For Ni2SiGe (P2_1/m), the biaxial strain in the (001) plane is to be found at which the volume per atom comes to 12.657 Å³, with a tolerance of 0.020 Å³. The runs are done with PBEsol in Quantum ESPRESSO. Only the settings -2, -1, 0, +1 and +2 % can be used for the runs.

The search is started at 0 %, where 12.447 Å³ results.

It is known that stretching a crystal usually gives it more volume. With the current value too low, the search was therefore moved to +2 %, which gave 12.671 Å³.

The result lies close enough to the target, and no further runs are needed. In total, two runs were made.